Determination of the pressure at which GdZn (CsCl type) reaches a target density

The question is at which pressure the density of GdZn (CsCl type) equals 8.21 g/cm³, to within 0.01 g/cm³. It is answered by rMS-RPBEl calculations carried out in VASP. Runs are available only at the following settings: 0, 0.5, 1 and 1.5 GPa.

Starting at 0 GPa, the result is 7.98 g/cm³. As pressure raises the density, a value that is too low indicates on which side to continue. The next run uses 0.5 GPa and yields 8.06 g/cm³. The last two results, joined by a straight line, put the target near 1.44 GPa. The run is made at 1.5 GPa, the closest available setting, and gives 8.22 g/cm³. This meets the target: at 1.5 GPa the value is 8.22 g/cm³. The search used three runs.

All runs described above are listed below in order of execution.

| pressure (GPa) | density (g/cm³) |
|---|---|
| 0 | 7.98 |
| 0.5 | 8.06 |
| 1.5 | 8.22 |